# A computational search of films that contain bromine for a specified minimum direct gap

The minimum direct gap is to be calculated, candidate by candidate, for 8 films that contain bromine until one matches 3.72 eV within 0.10 eV. All runs use LDA in VASP. Below, each candidate is given with its mean nearest-neighbour distance from prior calculations.

```
candidate          crystal structure                               film  mean nearest-neighbour distance (Å)
MgSn2Br6(10-10)                P-31m                             18.2 Å                                2.695
Si3Br(0001)                        –  10 Å, H-capped, Br at the surface                                2.280
CsPbBr3(010)                    Pnma                              6.7 Å                                2.955
Na4Br2O(001)                  I4/mmm                             14.5 Å                                2.425
RbBr(110)                  CsCl type                             22.4 Å                                3.425
Li5Br2Cl3(11-20)                R-3m                              5.4 Å                                2.456
BaSrCuBrO2(11-20)                R3m                              6.1 Å                                2.177
K2BrCl(11-20)                   R-3m                              4.4 Å                                2.945
```

For films that contain bromine, a larger minimum direct gap has mostly been found together with a larger mean nearest-neighbour distance, and the selection relies on this. For Si3Br(0001), the first candidate, the minimum direct gap comes out as 1.06 eV. Too low: the next candidate needs a larger mean nearest-neighbour distance. CsPbBr3(010), at 2.955 Å, yields 3.29 eV. The value is too low. Next comes RbBr(110), with a larger mean nearest-neighbour distance of 3.425 Å, giving 3.74 eV. After three runs, this crystal is identified as the one sought.